**Locating a crystal of required density among crystals that contain selenium**

Problem: from 9 crystals that contain selenium, find a crystal with a density of 6.5 g/cm³ (tolerance 0.1 g/cm³). The density is computed with PBE+D4 in CP2K 2026.2 for one candidate at a time. The search is guided by the mean atomic mass, which is known for all candidates:

```
candidate         mean atomic mass (u)
CuSbSeO (R3m)                     70.1
In2TeSe (Cm)                     109.1
Ga3Tl3TeSe5 (Cm)                 112.1
GaInSe2 (P6_3mc)                  85.6
Sb2Se2O (P4/nmm)                  83.5
GaSe (R3m)                        74.3
InSe (R3m)                        96.9
MgZnSe2 (R3m)                     61.9
GaTlSeS (P3m1)                    96.3
```

For crystals that contain selenium, earlier results indicate that a higher mean atomic mass mostly goes with a higher density. The search uses this relation.

The search begins with GaTlSeS, and the result is 6.2 g/cm³. This is too low, so a crystal with a higher mean atomic mass is taken next: In2TeSe, with 109.1 u. It gives 5.6 g/cm³. The result for In2TeSe does not follow the rule of thumb, since it is further from the target. The mean atomic mass is only part of the picture, and the search goes on. Since the value falls short of the target, we turn to a crystal with a higher mean atomic mass, Ga3Tl3TeSe5 (112.1 u). Its result is 6.5 g/cm³. In total three runs were needed, and the crystal found is Ga3Tl3TeSe5, with 6.5 g/cm³.